The task is to set the biaxial strain in the (001) plane so that the volume per atom of AlNi (CsCl type) is 11.756 Å³, give or take 0.007 Å³. We use PBEsol calculations in GPAW. Only the following settings are possible for the runs: -1.5, -0.75, 0, +0.75 and +1.5 %.

We begin with a run at +0.75 %. It gives 11.820 Å³. It is known that stretching a crystal usually gives it more volume. The current value is too high, so the next setting was −0.75 %. This run gave 11.741 Å³. The results at −0.75 % and +0.75 % are on either side of the target. We try 0 %, which lies between them. This gives 11.776 Å³. Between −0.75 % and 0 % there is no other setting. The target of 11.756 Å³ lies between their results, but neither is within the tolerance. The closest is −0.75 %, with 11.741 Å³. A linear estimate gives about −0.43 %.

All the runs described above are listed here in order.

\begin{tabular}{lr}
\hline
strain (\%) & volume per atom (Å³) \\
\hline
0.75 & 11.820 \\
-0.75 & 11.741 \\
0 & 11.776 \\
\hline
\end{tabular}